# Finding the strain along [010] under uniaxial stress at which CuRh (Pmma) reaches a target transverse strain

For CuRh (Pmma), the question was which strain along [010] under uniaxial stress would bring the transverse strain to -0.464 %, within 0.080 %. Runs with MACE-MPA-0 in MACE were made to settle it. Runs could be carried out only at -2.4, -1.2, +1.2 and +2.4 %, so the search was restricted to these settings.

The first run, at -2.4 %, gave 0.821 %. The result so far was too high. Since a crystal that is stretched in one direction usually shrinks across it, the next run used +1.2 %, which gave -0.424 %. The result was close enough to -0.464 %, within the tolerance, and the search stopped here.